Solution: choosing the pressure that gives VReTe3S (P3m1) its wanted lattice parameter c

Using r2SCAN+D3(BJ) in GPAW 26.7.0, runs at several settings of pressure are made until the lattice parameter c of VReTe3S (P3m1) lies within 0.010 Å of 12.679 Å. Results can be obtained for 0, 1, 2, 3 and 4 GPa, and for no other settings.

The first run, at 0 GPa, gives 12.914 Å.

The value so far is too high. Since pressure usually shortens the lattice parameters, the next setting is 1 GPa, which gives 12.798 Å.

From the last two runs, a linear estimate gives about 2.0 GPa. Of the settings available, 2 GPa is nearest: 12.718 Å.

Further in the same direction, at 3 GPa, the result is 12.648 Å.

As the target of 12.679 Å sits between the results of the neighbouring settings 2 GPa and 3 GPa and neither is within the tolerance, no setting fits. 3 GPa is the closer of the two, at 12.648 Å. Drawing a straight line between the two results, the target would be met at about 2.6 GPa.

For reference, here are all the runs in the sequence in which they were made.

```
pressure (GPa)   c (Å)
0               12.914
1               12.798
2               12.718
3               12.648
```